Sought: the pressure that gives CrNiAs2Se6 (C2) a lattice parameter c of 5.9975 Å ± 0.0300 Å. Method: rev-vdW-DF2. Program: VASP 6.6.1. Calculations are available only at 0, 2, 4 and 8 GPa.

Starting at 0 GPa, the value obtained is 6.4214 Å. It is known that pressure usually shortens the lattice parameters. As the value so far is too high, the search continued with 2 GPa. The result was 6.1925 Å. By a linear estimate from the two latest runs, the target lies at about 3.7 GPa. The run is made at 4 GPa, the nearest possible setting, and gives 6.0714 Å. Right direction, insufficient step. Continuing to 8 GPa gives 5.9201 Å. Between the adjacent settings 4 GPa and 8 GPa the result passes the target 5.9975 Å, but neither value is within the tolerance. The nearest result belongs to 4 GPa and is 6.0714 Å. Interpolating linearly, the target would be reached at about 6.0 GPa.